Finding a given ionisation energy among films that contain chlorine

I looked for a crystal among 11 films that contain chlorine with an ionisation energy of 5.710 eV within 0.100 eV, calculating one candidate at a time with PBE in CP2K. The geometries come from a prior relaxation with PBEsol.

Previous calculations provide the band gap for all candidates, as follows:

\begin{tabular}{lrrr}
\hline
candidate & crystal structure & film & band gap (eV) \\
\hline
LaCl3(0001) & P6\_3/m & 8.6 Å & 4.6 \\
CuCl(10-10) & wurtzite & 6.4 Å & 1.4 \\
BaHCl(100) & P4/nmm & 10.9 Å & 3.4 \\
Rb4HCl3(110) & P4/mmm & 16.2 Å & 3.1 \\
Rb2CdCl4(100) & I4/mmm & 7.8 Å & 3.2 \\
Si4Cl(111) & – & 13 Å, H-capped, Cl at the surface & 1.0 \\
Si2Ge2Cl(010) & – & 13 Å, H-capped, Cl at the surface & 0.4 \\
CsRbCl2(10-10) & P-3m1 & 12.0 Å & 4.5 \\
ZnCl2(100) & Pna2\_1 & 6.4 Å & 4.4 \\
BaCSNCl(010) & P2\_1/m & 4.6 Å & 4.2 \\
Cs2TiBr2Cl4(110) & Imm2 & 18.0 Å & 1.7 \\
\hline
\end{tabular}

The choice of candidates rests on earlier results for films that contain chlorine: those with a larger band gap mostly have a higher ionisation energy. ZnCl2(100) comes first. The calculation gives 7.403 eV. Too high. I moved to a smaller band gap with Cs2TiBr2Cl4(110) (1.7 eV), which gives 6.120 eV. A linear estimate through the last two results puts the band gap at about 0.8 eV. The nearest remaining crystal, Si4Cl(111) at 1.0 eV, gives 5.722 eV. This crystal is the one being sought, so the search ends after three runs.